### Determination of the strain along [11-20] under uniaxial stress required for a target volume per atom in CdHgTeS (P3m1)

For CdHgTeS (P3m1), the strain along [11-20] under uniaxial stress required to bring the volume per atom to 28.90 Å³, within 0.01 Å³, was established by a series of Stillinger-Weber calculations with LAMMPS 22 Jul 2025. Runs can be performed only at the settings -0.75, 0, +0.75 and +1.5 %, and no intermediate values are accessible.

The search was started at 0 %, where 28.99 Å³ was found. The value obtained so far was too high. Since stretching a crystal usually gives it more volume, the search moved to -0.75 %, which gave 28.90 Å³. The target of 28.90 Å³ is thus met within the tolerance, and the search was concluded after two runs.